Goal: a volume per atom of 11.792 Å³ (within 0.040 Å³) for TaNbAl2O8 (Cm), reached by changing the biaxial strain in the (010) plane. Calculations were done with SevenNet-l3i5 in SevenNet. The possible settings were -2.4, -1.2, 0, +1.2 and +2.4 %, and runs were restricted to these.

A first run was made at 0 % and gave 12.168 Å³. Because stretching a crystal usually gives it more volume and the last result was too high, the next setting followed directly: -1.2 %. Its run gave 11.979 Å³.

From a linear estimate through the last two runs, the target lay at about -2.4 %. We ran the nearest available setting, -2.4 %, and got 11.791 Å³. It lay within the tolerance, and the search stopped there.